The aim is to find the strain along [100] under uniaxial stress at which SiGe3O8 (P2) has a band gap of 3.67 eV, to within 0.01 eV. Runs are made with HSE06@PBE in GPAW. Before these calculations, the structures had been relaxed with PBE. The calculations are limited to 0, +1.5, +3 and +4.5 %, and no other settings are possible.

Starting at 0 %, the value comes out as 3.90 eV. Next run: +1.5 %, which gives 3.88 eV. It was chosen because the first run used a setting at one end of the range and gave too high a value, so all remaining candidates lie on one side. The direction was right but the step too small. A run at +4.5 % gives 3.67 eV. The result falls within the tolerance. No further runs are needed.